## Search of crystals with the cubic perovskite structure by longitudinal speed of sound

Goal: a longitudinal speed of sound of 5.17 km/s, within 0.20 km/s. Candidates: 12 crystals with the cubic perovskite structure. Method: PBE in VASP 6.6.1, one candidate per run. The volume per atom of every candidate is known from earlier calculations. Here they are.

| candidate | volume per atom (Å³) |
|---|---|
| RbNiF3 | 14.010 |
| RbGeBr3 | 34.536 |
| CaSnO3 | 13.447 |
| BaPbO3 | 16.578 |
| TiGeO3 | 11.706 |
| BaZrO3 | 15.118 |
| CsTlBr3 | 40.548 |
| LaTlO3 | 15.992 |
| RbHgCl3 | 30.843 |
| RbPbBr3 | 42.750 |
| MoPbO3 | 13.023 |
| RbSnBr3 | 40.362 |

Among crystals with the cubic perovskite structure, earlier results link volume per atom and longitudinal speed of sound. A larger volume per atom mostly means a lower longitudinal speed of sound. We pick candidates on that basis.

First candidate: CaSnO3. Result: 7.10 km/s.

The value is too high. A larger volume per atom should help, so we try RbHgCl3 (30.843 Å³). It gives 3.13 km/s.

Below the target. The next candidate, BaPbO3, has a smaller volume per atom of 16.578 Å³. It gives 4.74 km/s.

That is too low. So a crystal with a smaller volume per atom is next: RbNiF3, with 14.010 Å³. It gives 5.16 km/s.

This is the crystal we were looking for.